## Which biaxial strain in the (001) plane brings BaSn2PbO6 (Amm2) to the wanted in-plane stress?

We look for the biaxial strain in the (001) plane at which the in-plane stress of BaSn2PbO6 (Amm2) reaches 1.8 GPa, within 0.5 GPa, and answer this with vdW-DF-C09 calculations in SIESTA. At present the workflow accepts just the settings -1.6, -0.8, +0.8 and +1.6 %.

The first run, at +1.6 %, gives 4.1 GPa. The current value is too high, and more stretching needs more tensile stress. The next run therefore uses +0.8 % and returns 2.1 GPa. The value is close enough to 1.8 GPa, so no further runs follow.